# Matching a target effective electron mass within crystals that contain sodium

Among 10 crystals that contain sodium, I want one whose effective electron mass is 0.478 mₑ, within 0.020 mₑ. I run LDA in GPAW 26.7.0, one candidate after another. Known band gaps of the candidates, from earlier calculations:

| candidate | band gap (eV) |
|---|---|
| CsNa5S6 (Amm2) | 0.6 |
| NaYF4 (R-3m) | 6.8 |
| KNa2CuO2 (I4mm) | 1.7 |
| NaLaSn2O6 (Fm-3m) | 2.1 |
| Na2Mg3Te4 (P-43m) | 2.1 |
| NaLi2Sb (Heusler) | 0.7 |
| NaScO2 (R-3m) | 4.0 |
| Na2SrGeS4 (I-42m) | 2.3 |
| Na4MgZn3As4 (I-42m) | 0.5 |
| NaGaTe2 (I-42d) | 1.5 |

For crystals that contain sodium, I know from earlier results that the effective electron mass is mostly larger when the band gap is larger. I pick candidates accordingly.

1. First candidate: NaLi2Sb. Result: 0.263 mₑ.
2. Too low a result was obtained, and the next candidate, NaLaSn2O6, was picked for its larger band gap of 2.1 eV. Its result is 0.242 mₑ.
3. NaLaSn2O6 went the wrong way, contrary to the rule of thumb. The band gap does not decide everything. The search goes on. With the value below the target, we turned to NaScO2, whose band gap is larger at 4.0 eV, giving 1.045 mₑ.
4. A straight line through the last two results puts the target at a band gap of about 2.7 eV. Of those left, Na2SrGeS4 comes nearest, at 2.3 eV. It gives 0.492 mₑ.

That matches 0.478 mₑ, so the search ends here.